The question is at which pressure the minimum direct gap of HC4NCl (P-1) reaches 1.430 eV, within 0.010 eV. Calculations with LDA in SIESTA are used to answer it. The crystal structures were relaxed beforehand with HSE06+D3. The accessible settings are limited to 0, 2, 4 and 6 GPa.

At 0 GPa, the first calculation gives 1.633 eV. The opening run, at an outermost setting, returned a value above the target. All remaining candidates lie on one side of it. The search continues with 2 GPa, which gives 1.506 eV. Fitting a straight line through the last two runs suggests about 3.2 GPa. At 4 GPa, the nearest available setting, the value is 1.427 eV. The target of 1.430 eV is thus met within the tolerance. The search ends after three runs.